### Looking for the right minimum direct gap among crystals of space group Pm

Out of 10 crystals of space group Pm, which one has a minimum direct gap of 1.19 eV, within 0.08 eV? We calculate minimum direct gap one candidate at a time with r2SCAN+rVV10 in VASP. The atomic positions and cells were relaxed with PBE first. Here's the mean atomic mass of each candidate, which we already know:

| candidate | mean atomic mass (u) |
|---|---|
| Si13Ge3 | 36.44 |
| Hf2GeN4 | 69.38 |
| In8As3P5 | 81.14 |
| Cd2Pb2Se3S | 113.52 |
| YAlGa2N4 | 38.92 |
| TaNbO5 | 50.55 |
| TaSbS5 | 66.14 |
| SiGeSn2O8 | 38.84 |
| Si4GeSnN8 | 29.70 |
| AlGaIn4P6 | 61.82 |

In crystals of space group Pm, the trend from earlier results is that the minimum direct gap is mostly smaller where the mean atomic mass is higher. We'll let that guide the choice. Our first calculation is for TaSbS5, and it gives 0.67 eV. This is too low. A crystal with a lower mean atomic mass is next. This is AlGaIn4P6, with a mean atomic mass of 61.82 u. It gives 1.21 eV. This one meets the target of 1.19 eV within the tolerance, which makes it the crystal we were after.